## Biaxial strain in the (100) plane required for a target mean nearest-neighbour distance of TaNbW2Mo2 (Amm2)

Target: a mean nearest-neighbour distance of 2.7481 Å for TaNbW2Mo2 (Amm2), within 0.0020 Å, set by biaxial strain in the (100) plane. Runs use MACE-MPA-0 in MACE 0.3.16. Calculations are available only at -1.6, -0.8, 0, +0.8 and +1.6 %.

A first run at +0.8 % yields 2.7453 Å.
So far the value is too low, and stretching a crystal usually moves its atoms apart. This points to +1.6 %, which gives 2.7530 Å.
No setting meets the tolerance. The target 2.7481 Å lies between the results for +0.8 % and +1.6 %, but neither is close enough. The nearest is +0.8 %, with 2.7453 Å. Linear interpolation reaches the target at about +1.09 %.